### LiCuO2 (C2/m): band gap as controlled by pressure

Using PBE in FLEUR, the pressure was adjusted from run to run to bring the band gap of LiCuO2 (C2/m) to 0.35 eV, within 0.01 eV. The calculations use structures previously relaxed with a different method, PBEsol. The available settings are limited to 0, 2.5, 5 and 10 GPa.

Starting at 0 GPa, the value obtained is 0.40 eV. The first run used a setting at one end of the available range, and its value was too high. Only settings on one side therefore remain, and the next is 2.5 GPa, which gives 0.38 eV. From a linear estimate the target should lie at roughly 6.2 GPa. The run is made at 5 GPa, the closest available setting, and returns 0.36 eV. The result falls within the tolerance, which completes the search.